**Minimum direct gap of HfGe2SnO8 (I-4) as a function of strain along [001] under uniaxial stress**

The aim is the strain along [001] under uniaxial stress at which HfGe2SnO8 (I-4) has a minimum direct gap of 4.13 eV, within 0.01 eV. Runs with mBJ in VASP are used to find it. Structures used here come from an earlier relaxation with PBEsol. Runs are available only at -1.6, -0.8, 0, +0.8 and +1.6 %.

At 0 %, the first result is 4.04 eV. Since the value is too low and its trend unknown, the next run goes to -0.8 % and gives 4.09 eV. By a straight line through the two latest values, the target lies at about -1.44 %. At -1.6 %, the nearest setting, the result is 4.13 eV. This lies within the tolerance of the target, so the search ends.